### MgB2 (P6/mmm): solving for the pressure at a wanted volume per atom

Calculations with PBE in the unnamed code were used to find the pressure at which the volume per atom of MgB2 (P6/mmm) is 9.55 Å³, within 0.02 Å³. There are no runs outside -2, -1, 0, 0.9, 2.1, 4.5, 9, 15, 22.5 and 30 GPa, so intermediate settings cannot be checked.

First run, at 0 GPa: 9.62 Å³. The value so far is too high. Since pressure lowers the volume per atom, the next setting to try is 9 GPa, which gives 9.09 Å³. From a linear estimate the target lies at about 1.19 GPa, so next is 0.9 GPa, the closest available. It gives 9.56 Å³. This meets the target within the tolerance. Total: three runs.